## Selecting from crystals of four elements by formation energy

Among 16 crystals of four elements, which one has a formation energy of −1.519 eV/atom (within 0.070 eV/atom)? We compute candidates singly with PET-OMAD-S in UPET.

The table below lists the volume per atom for each candidate, taken from earlier calculations.

```
candidate     structure  volume per atom (Å³)
Mg6Te2SeS3         P3m1                  26.4
Zn2Cd2Te3Se         R3m                  29.5
Bi2Sb2P3I3           Cm                  30.4
Al3Ga3Sb2As4         Pm                  24.8
Cd2SiSnAs4         Aem2                  25.9
Zn2SiGeN4            Pc                  10.8
Hf3Si2GeN8           Pm                  13.3
ZrHf3CN3           Amm2                  11.7
GaIn7As4P4         Pmm2                  26.1
Zr2TaNb2N5          R3m                  11.0
SnPb2SeS2        I4/mmm                  25.9
CdPb2SeS2        I4/mmm                  24.6
AlGa2In2N5       C222_1                  12.7
ZrTiMo2Si4           Pm                  14.7
AlGa2In2N5        I-4m2                  12.7
Zr5Hf3C2N6           Pm                  11.9
```

Among crystals of four elements, a larger volume per atom mostly goes with a higher formation energy, according to earlier results. This guides our choice of candidates.

The first candidate is Mg6Te2SeS3, and its formation energy comes out as −1.149 eV/atom.

Since the value is too high, we choose CdPb2SeS2, with a smaller volume per atom of 24.6 Å³, and obtain −0.515 eV/atom.

The result for CdPb2SeS2 moves away from the target, against the rule of thumb, so the volume per atom is not all that counts. The search continues. We need a smaller volume per atom and take Zr2TaNb2N5, with 11.0 Å³. It returns −1.485 eV/atom.

With this the target −1.519 eV/atom is reached, and this crystal is our answer. The search uses three runs.